# Searching over pressure for a target lattice parameter b in Sb2Te2S (Cm)

Here we search for one setting. What pressure brings the lattice parameter b of Sb2Te2S (Cm) to 4.0486 Å? We accept any result within 0.0040 Å. The runs use VASP with r2SCAN+D3(BJ). Keep in mind that we cannot pick any setting we like. Runs exist for 0, 1.5, 3, 4.5 and 6 GPa and nothing else.

Our starting point is 0 GPa. There the value is 4.0936 Å.
So far the value is too high. Since pressure usually shortens the lattice parameters, the search moves to 1.5 GPa. That run gives 4.0685 Å.
A linear estimate gives about 2.7 GPa. We pick 3 GPa, the closest available setting. The run gives 4.0462 Å.
That meets the tolerance. No further runs are needed.